This search asks at which biaxial strain in the (10-10) plane SiO2 (P6_222) reaches a minimum direct gap of 5.583 eV, within 0.030 eV. GPAW with PW91 supplies the values. Before these calculations, the crystal structures were relaxed with PBE. The available runs use -3, -1.5, 0, +1.5 and +3 %, and nothing lies in between.

We start at 0 % and obtain 5.971 eV. This is too high, and a single run does not show which way to go. A second run at -1.5 % gives 6.075 eV. This moves away from the target. We therefore turn to the other side and try +1.5 %, which yields 5.801 eV. A straight line through the last two runs reaches the target at about +3.9 %. The nearest available setting is +3 %, and it gives 5.571 eV. This lies within the tolerance, so the search stops after four runs.